Zr2HfTiO8 (C222): the biaxial strain in the (010) plane required for a given density

The biaxial strain in the (010) plane at which the density of Zr2HfTiO8 (C222) reaches 5.364 g/cm³, within 0.010 g/cm³, was determined by calculations with MACE-MPA-0 in MACE. Calculations are restricted to the settings -3, -1.5, 0, +1.5 and +3 %, and no others can be run.

First, a run at 0 % was made, giving 5.300 g/cm³. The run so far gave a value that is too low, and stretching a crystal usually lowers its density. This points towards −3 %, which was run next and gave 5.413 g/cm³.

From a straight line through the last two runs, the target is expected at about −1.7 %. The closest available setting is −1.5 %, and it gave 5.359 g/cm³. The target of 5.364 g/cm³ is met within the tolerance, so no further runs were needed.